The task is to bring the minimum direct gap of Cd6TeSe5 (Cm) to 1.63 eV, within 0.01 eV, by changing the biaxial strain in the (010) plane. Each run is a PBE0@PBE calculation in GPAW. The structures used here come from an earlier relaxation with r2SCAN. The available settings are 0, +0.75, +1.5 and +2.25 %. Runs at any other setting are not possible.

At +2.25 %, the first run gives 1.53 eV. The first setting lies at the end of the range. Its value is too low. So the search continues on the one side that is left, with +0.75 %. This gives 1.71 eV.

By a straight line through the last two runs, the target lies near +1.42 %. The nearest setting is +1.5 %. It yields 1.62 eV. The value matches 1.63 eV within the tolerance, and no further run is needed.